# Strain normal to the plane of NiPtGe2 (Pm) and the biaxial strain in the (100) plane required for a given value

Calculations with PBEsol in VASP are carried out at several values of the biaxial strain in the (100) plane until the strain normal to the plane of NiPtGe2 (Pm) lies within 0.300 % of 2.794 %. The available runs are limited to the settings -2.4, -1.2, +1.2 and +2.4 %.

The search begins at +2.4 %, which gives -2.720 %. The search has so far produced a value that is too low. Because a crystal that is stretched in a plane usually gets thinner across it, it proceeds to -1.2 %, where the result is 1.431 %. The straight line through the two most recent results meets the target at about -2.4 %. The nearest possible setting is -2.4 %, and it gives 2.930 %. The result meets the target within the tolerance, and the search stops here, after three runs.